Finding the biaxial strain in the (100) plane that gives WMo2 (Fmmm) a chosen density

The question here is at which biaxial strain in the (100) plane the density of WMo2 (Fmmm) reaches 12.89 g/cm³, to within 0.01 g/cm³. We answer it with CHGNet 0.3.0 calculations in the chgnet package. The calculations can only be run at the following settings: -2, -1, 0, +1 and +2 %.

We begin at +2 % and obtain 12.82 g/cm³. The result so far is too low. Since stretching a crystal usually lowers its density, the next setting should lie on the side that corrects this, so we ran 0 %, which gave 12.96 g/cm³. The last two runs define a straight line, and it meets the target at about +1.0 %. Since +1 % is the nearest setting we can use, we run there and find 12.89 g/cm³. This meets the target within the tolerance, and the search stops here. All together, three runs were made.

The next table gathers the runs from this section in the sequence in which they were done.

| strain (%) | density (g/cm³) |
|---|---|
| 2 | 12.82 |
| 0 | 12.96 |
| 1 | 12.89 |